**Finding a crystal with the required effective hole mass among crystals of space group P3m1**

Find which of 8 crystals of space group P3m1 has an effective hole mass within 0.070 mₑ of 0.287 mₑ. Each candidate is calculated in turn, using PBE in VASP 6.6.1. The candidates and their band gaps, as found in earlier calculations, are given in the table.

| candidate | band gap (eV) |
|---|---|
| CaGaGeH | 0.46 |
| KLiSO | 0.70 |
| Al3InP4 | 1.50 |
| Sc5Al3N8 | 2.95 |
| Pb8Te3Se4S | 0.99 |
| Zn4TeSe2S | 0.38 |
| Tl9SbAs2S9 | 1.36 |
| ZnBeCdTe3 | 1.06 |

Among crystals of space group P3m1, a larger band gap has mostly gone with a larger effective hole mass in earlier results, and we use this to choose.

First, Tl9SbAs2S9: 1.063 mₑ.

Above target, so the next candidate has a smaller band gap. This is ZnBeCdTe3, at 1.06 eV, giving 0.257 mₑ.

This crystal therefore meets the requirement, which ends the search.